The question is at which biaxial strain in the (001) plane the volume per atom of CuAgHgSnTe4 (I-4) reaches 33.55 Å³, within 0.03 Å³. Calculations with SevenNet-0 in SevenNet are used to answer it. Calculations could be carried out only at the following settings: 0, +0.75, +1.5 and +2.25 %.

A first calculation was made at 0 %. It gave 32.98 Å³.

The present result is too low, and because stretching a crystal usually gives it more volume, the appropriate side of the range is clear. The next run, at +0.75 %, returned 33.17 Å³.

The last two results, joined by a straight line, indicate roughly +2.25 %. At +2.25 %, the closest setting, the result was 33.54 Å³.

The result agrees with the target of 33.55 Å³ within the tolerance, so no further runs are needed. The search took three runs.